Among 16 crystals that contain tellurium, one with a density of 5.84 g/cm³, within 0.10 g/cm³, is sought. Calculations use SevenNet-0 in SevenNet, one candidate per run.

Each candidate's mean atomic mass is known in advance:

| candidate | structure | mean atomic mass (u) |
|---|---|---|
| Pb6Te5O | C2/m | 158.1 |
| Hg4Te2SeS | Pm | 146.1 |
| Zn5Te2S3 | C2 | 67.8 |
| Be7HgTe2S6 | P3m1 | 44.5 |
| KSrLaTeO6 | F-43m | 48.9 |
| Ba3Zr2Te7 | I4/mmm | 124.0 |
| Zn3CdTe2S2 | Cmm2 | 78.5 |
| NaTe2O6 | Fd-3m | 41.6 |
| MgZn5Te6 | R3 | 93.1 |
| La2TeO2 | I4/mmm | 87.5 |
| GeSn4Te4S | R3m | 109.0 |
| Na2Ag2TeSe | P4mm | 78.0 |
| GeSnSb4Te8 | Cm | 121.4 |
| Bi4TeSO4 | Cmmm | 106.0 |
| GeSn2Te2Se | P3m1 | 107.4 |
| Zn3CdTe4 | P-43m | 102.4 |

Earlier results for crystals that contain tellurium mostly pair a higher mean atomic mass with a higher density. The next candidate is chosen on that basis.

Candidate one, KSrLaTeO6, yields 5.24 g/cm³. The value is too low. Zn5Te2S3, whose mean atomic mass is higher at 67.8 u, gives 4.75 g/cm³. The rule of thumb fails for Zn5Te2S3: its result is further from the target. Factors besides mean atomic mass play a part. MgZn5Te6 follows, chosen for its higher mean atomic mass of 93.1 u. Result: 5.09 g/cm³. Linear estimate: mean atomic mass near 148.9 u. The nearest remaining candidate, Hg4Te2SeS at 146.1 u, gives 7.36 g/cm³. Estimating linearly, the target corresponds to a mean atomic mass of about 110.6 u. GeSn4Te4S, at 109.0 u, is run next and gives 5.87 g/cm³. The result lies within the tolerance, so the search stops at this crystal.